# Tuning the band gap of Sc2Al2InN5 (C2/m) by thickness of a film with (100) faces

We determine the thickness of a film with (100) faces at which the band gap of Sc2Al2InN5 (C2/m) reaches 0.23 eV, within 0.02 eV, using LDA calculations in CP2K. All structures used here were relaxed beforehand with PBEsol. Calculations are available only at 4.4, 8.8, 13.2 and 17.6 Å.

At 13.2 Å, the first calculation yields 0.34 eV. The value is too high. One run cannot indicate the direction, so we add a second run at 4.4 Å, which gives 0.00 eV. With the target bracketed by 4.4 Å and 13.2 Å, the next calculation is at 8.8 Å, yielding 0.22 eV. This result lies within the tolerance, which ends the search after three runs.